Finding the biaxial strain in the (001) plane that gives In4Te2SeS (I-4m2) a chosen volume per atom

Calculations with PBEsol in VASP 6.6.1 are used to find out at which biaxial strain in the (001) plane the volume per atom of In4Te2SeS (I-4m2) equals 27.40 Å³, within 0.08 Å³. Only the following settings are available for runs: 0, +1.5, +3 and +4.5 %.

We begin at 0 % and obtain 26.35 Å³. Here stretching a crystal usually gives it more volume. With the value so far too low, that places the next run at +3 %, and the result there is 27.43 Å³. The value falls within the tolerance, so no further runs are needed. In all, the search took two runs.